This workflow looks for the pressure that brings the lattice parameter c of Hf2N (rutile) to 3.2120 Å, with a tolerance of 0.0040 Å. The calculations use r2SCAN in VASP 6.6.1. Calculations are possible at 0, 4, 8 and 16 GPa. Settings in between these values are not covered.

A first run is made at 4 GPa. It gives 3.2226 Å. A result that is too high can be corrected with a known relation, namely that pressure usually shortens the lattice parameters. Following it, the search continues at 8 GPa, which gives 3.2051 Å. At this point the search stops with no match. The results for 4 GPa and 8 GPa enclose the target of 3.2120 Å, but both lie outside the tolerance, and no setting exists between them. The closest result belongs to 8 GPa, which gives 3.2051 Å. A straight line through the two results meets the target at about 6.4 GPa.